**Looking through crystals that contain silicon for a set value of mean nearest-neighbour distance**

The question is which of 12 crystals that contain silicon has a mean nearest-neighbour distance of 2.427 Å, to within 0.030 Å. The mean nearest-neighbour distance is calculated for one candidate at a time with PBEsol in GPAW. Known values of mean atomic mass for all candidates:

```
candidate,structure,mean atomic mass (u)
Si2Sn,Imm2,58
SiGeSn,Imma,73
TaSi2SnC2,P3m1,63
Hf2Si2TeS,P4mm,95
Si2GeSn3N8,Pm,43
Si4PbC5,P3m1,38
Ti6Si2Ge,P-62m,46
HfNiSiGe,Pmn2_1,84
Fe3Si,P6_3/mmc,49
Ta3Ir3SiGe2,P-6,144
SiGe,Fmmm,50
SrSiGePbO6,Pmmm,49
```

Previous results suggest that, for crystals that contain silicon, the mean nearest-neighbour distance is mostly larger where the mean atomic mass is higher. Candidates are picked with this in mind.

1. The calculation for Si2GeSn3N8, the first candidate, gives 1.838 Å.
2. As the result is below the target, the next candidate should have a higher mean atomic mass. Hf2Si2TeS, at 95 u, comes out at 2.652 Å.
3. A straight line through the last two results puts the target at a mean atomic mass of about 81 u. Of those left, HfNiSiGe (84 u) is nearest, and it gives 2.438 Å.

This crystal meets the target of 2.427 Å, so no further candidates need checking.